Using SevenNet-0 in SevenNet 0.13.0, we work through 15 crystals of space group Pmmm, one at a time, in search of a mean nearest-neighbour distance of 2.4931 Å within 0.0300 Å. We start from the known mean atomic mass of the candidates, listed below.

```
candidate   mean atomic mass (u)
LiLaPbP2                    83.0
MnCoNi5Pt                   75.3
SrZrRuPbO6                  58.3
HfSn3F10                    51.8
Co2PdPt                    104.8
Mn2Fe4CoNi                  56.4
TaCoRhRu                   111.0
Zr3TiO8                     37.5
Hf2SiSnO8                   52.6
LiLaGeP2                    56.1
Sr2Zr2S3O3                  50.2
ZrHf2SiO8                   50.4
MnCoNi5Au                   75.5
NaZnHI2                     68.6
AlGaPt10P2                 150.7
```

Among crystals of space group Pmmm, a higher mean atomic mass mostly goes with a larger mean nearest-neighbour distance, according to earlier results. The search uses this to pick the next candidate. The first candidate is AlGaPt10P2, and its mean nearest-neighbour distance comes out as 2.5447 Å. This is too high, so we turn to a crystal with a lower mean atomic mass: TaCoRhRu, with 111.0 u, which gives 2.6964 Å. Contrary to the rule of thumb, TaCoRhRu takes the result further from the target, which shows that the mean atomic mass is not all that counts. Since the result is too high, the next candidate has a lower mean atomic mass. We choose LiLaPbP2 (83.0 u) and obtain 2.6796 Å. The result is too high. A lower mean atomic mass points to SrZrRuPbO6, with 58.3 u, and the calculation gives 2.1870 Å. A straight line through the last two results puts the target at a mean atomic mass of about 73.6 u. Of the remaining candidates, MnCoNi5Pt comes closest, with 75.3 u, and gives 2.4770 Å. The value lies within the tolerance, so this is the crystal in question and no further candidates need checking.